A minimum optical phonon frequency of 157.5 cm⁻¹, within 2.0 cm⁻¹, is looked for among 12 crystals of space group Pmmm that contain cobalt. Candidates are calculated singly with PBE in VASP 6.6.1.

Values of volume per atom, known for each candidate from previous calculations, are summarised in the following table.

```
candidate  volume per atom (Å³)
Fe2CoAu                   13.26
MnCo3                     10.72
AlCo2Ni                   11.41
CoNiW2                    13.28
TaCoRhRu                  13.91
TaCoIrRu                  14.05
Fe2CoNi                   11.32
Co2NiPt                   12.26
Co2NiPd                   12.15
MnCoNiRu                  11.75
CoNiPtRu                  12.98
TiAlCoMo                  14.05
```

The candidates were chosen with the help of a trend seen in earlier results for crystals of space group Pmmm that contain cobalt: where the volume per atom is larger, the minimum optical phonon frequency is mostly lower.

A first calculation for TaCoIrRu yields 119.3 cm⁻¹. The value lies below the target, and a candidate with a smaller volume per atom is taken: Co2NiPd (12.15 Å³), which gives 118.8 cm⁻¹. The result for Co2NiPd moved away from the target, against the rule of thumb, so the volume per atom is not all that counts. The search is continued. Since the value is too low, a smaller volume per atom is looked for. MnCo3 (10.72 Å³) is chosen and gives 158.0 cm⁻¹. With this, the sought crystal is found, and no further candidates were calculated.